Finding a target band gap among crystals that contain cadmium

Which of these 12 crystals that contain cadmium has a band gap of 0.413 eV, within 0.060 eV? Each candidate is calculated in turn, with PBEsol in GPAW 26.7.0. The geometries come from an earlier relaxation with PBE.

The table gives the mean atomic mass, known for all candidates.

```
candidate	structure	mean atomic mass (u)
AlCd3	P4/mmm	91
Cd2TeS	R-3m	96
Cd2B2O5	P-1	36
MgCd3Se2S2	Cmm2	73
Mg2ZnCdSe4	Pm	68
TiCdSbN	P3m1	74
CsNaCd8Bi6	Pmmm	144
MnCdTe2	P4/mmm	106
MgZnCd2Te4	I-4	103
CdPb2Te2Se	P-3m1	143
MgCdTe2	R3m	98
CdTe	P6_422	120
```

The choice rests on earlier results for crystals that contain cadmium. In these, the band gap mostly falls as the mean atomic mass rises.

1. The first candidate is Cd2B2O5. Its band gap comes out at 2.341 eV.
2. Too high. Next comes a crystal with a higher mean atomic mass, CdTe (120 u). Result: 0.000 eV.
3. From the last two results, a straight line gives a mean atomic mass of about 105 u. The candidate MnCdTe2, at 106 u, is nearest. It gives 0.000 eV.
4. The value falls short. The choice moves to a lower mean atomic mass: AlCd3, at 91 u. It gives 0.000 eV.
5. Too low. Next comes a crystal with a lower mean atomic mass, TiCdSbN (74 u). Result: 0.398 eV.

This is the crystal that was sought.